### The minimum direct gap of ZnS (P6_3mc) as a function of pressure

This section reports on a search for the pressure at which ZnS (P6_3mc) attains a minimum direct gap of 2.427 eV, with a tolerance of 0.010 eV. All runs use AM05 in VASP. Calculations can be carried out only at the following settings: 0, 1.5, 3 and 4.5 GPa.

The initial run was made at 0 GPa and produced 2.197 eV. The starting setting was the most extreme one available. Its value fell short of the target. Settings on the far side do not exist, so the search moved the other way. With 3 GPa, the value is 2.359 eV. A straight line through the last two runs reaches the target at about 4.3 GPa. The nearest available setting is 4.5 GPa, which gave 2.431 eV. The tolerance is met, and the search is accordingly closed.

The following table records each of these runs in the sequence in which it was performed.

```
pressure (GPa)  minimum direct gap (eV)
0                                 2.197
3                                 2.359
4.5                               2.431
```